Searching films with (0001) faces for a target surface energy

We look for a surface energy of 0.689 J/m², within 0.060 J/m², among 14 films with (0001) faces. Each candidate is calculated in turn with PET-OMat-S in UPET. From previous calculations, the mean nearest-neighbour distances of the candidates are:

```
candidate       crystal structure    film  mean nearest-neighbour distance (Å)
ZrFe6Ge4(0001)               R-3m  13.1 Å                                 2.51
CuAu2(0001)                 P-3m1   6.6 Å                                 2.67
Ir2Ru(0001)             CdI2 type   6.7 Å                                 2.64
Mg2PtSn(0001)            P6_3/mmc  12.6 Å                                 2.74
Ag(0001)                     R-3m  14.6 Å                                 2.93
HfTi3(0001)              P6_3/mmc   9.3 Å                                 2.83
Rh(0001)                      hcp  13.2 Å                                 2.67
Pb(0001)                      hcp   8.9 Å                                 3.49
Ni3Sn(0001)              P6_3/mmc   6.3 Å                                 2.56
TaSiGe(0001)               P3_212   6.6 Å                                 2.62
Zr3N2(0001)                  R-3c   7.9 Å                                 2.16
VSi2(0001)                 P6_422   4.2 Å                                 2.45
ScAu3(0001)              P6_3/mmc   4.8 Å                                 2.79
Hf(0001)                      hcp  15.0 Å                                 3.10
```

For films with (0001) faces, earlier results suggest that mean nearest-neighbour distance and surface energy move in opposite directions: a larger mean nearest-neighbour distance usually means a lower surface energy. This is how the candidates are chosen.

The first candidate is VSi2(0001), with a surface energy of 1.957 J/m². The result is too high. We move to a crystal with a larger mean nearest-neighbour distance, Ag(0001) (2.93 Å), which gives 0.691 J/m². The result is within the tolerance. This is the crystal we were searching for.